The task was to find the strain along [100] under uniaxial stress that brought the transverse strain of Si2GeO6 (C222) to −0.700 %, within 0.070 %. Calculations were done with PBEsol in VASP 6.6.1. The search was limited to the settings for which runs were possible, namely -2, -1, +1 and +2 %.

Starting at −2 %, we obtained 0.702 %. −1 % came next and gave 0.353 %. It was chosen because the value had been too high and a crystal that is stretched in one direction usually shrinks across it.

A linear estimate from the last two runs put the target near +2.0 %, so we ran at +2 %, the closest setting available. It gave −0.708 %. This met the target of −0.700 % within the tolerance after three runs in total.